Among 11 crystals that contain aluminium, one with a density of states at the Fermi level of 0.164 states/eV per atom, within 0.006 states/eV per atom, is sought. The density of states at the Fermi level is calculated for one candidate after another with PBE+D3(BJ) in CP2K 2026.2. Values of the mean atomic mass are known for all candidates and are summarised below.

| candidate | structure | mean atomic mass (u) |
|---|---|---|
| AlIn2Te2S2 | P3m1 | 82.3 |
| ZnAlCuSb2 | Pmmm | 79.9 |
| Al3Sn | I4/mmm | 49.9 |
| Al3Cu | I4/mmm | 36.1 |
| Al3In | I4/mmm | 48.9 |
| Al3Sb | I4/mmm | 50.7 |
| AlP | NiAs type | 29.0 |
| ZnAlCuP2 | Pmmm | 43.6 |
| ZnAlCuAs2 | Pmmm | 61.2 |
| AlP | rock salt | 29.0 |
| ZnAlCuBi2 | Pmmm | 114.8 |

It is known from earlier results for crystals that contain aluminium that the density of states at the Fermi level is mostly higher when the mean atomic mass is higher. The search is directed accordingly. For ZnAlCuBi2, taken first, the density of states at the Fermi level is found to be 0.486 states/eV per atom. This is too high, so a crystal with a lower mean atomic mass is taken next: AlP (NiAs type), with 29.0 u. It gives 0.163 states/eV per atom. The crystal sought is thus found after two runs.